Choice of a crystal with a prescribed effective electron mass from crystals of space group P3m1

I searched 9 crystals of space group P3m1 for an effective electron mass of 0.17 mₑ within 0.02 mₑ. The effective electron mass of each candidate was computed individually with PBE in FLEUR.

The table below lists the band gap of each candidate, taken from earlier calculations.

```
candidate  band gap (eV)
Sr3SiSe             0.51
ScAlGa2N4           2.36
LaScO3              3.48
MgZnCdTe3           0.97
ZnPbSeS             0.96
YScN2               1.36
YAl2GaN4            2.08
ZnPbS2              0.93
Zn2CdTe3            0.71
```

Among crystals of space group P3m1, a larger band gap has mostly gone with a larger effective electron mass in earlier results. This guided the choice of candidates. I began with YScN2, which gave 0.72 mₑ. This is too high, so I turned to a crystal with a smaller band gap: Zn2CdTe3, whose band gap is 0.71 eV. It gave 0.07 mₑ. From the last two results, a linear estimate pointed to a band gap of about 0.81 eV. Among the remaining candidates, ZnPbS2 was closest, with 0.93 eV, and its result was 0.45 mₑ. The search produced no crystal with the desired property. The closest value, 0.07 mₑ, was obtained for Zn2CdTe3. According to the computed results and the selection rule, a suitable crystal should have a band gap between 0.71 eV and 0.93 eV, but none of the candidates still untried has a band gap in that range.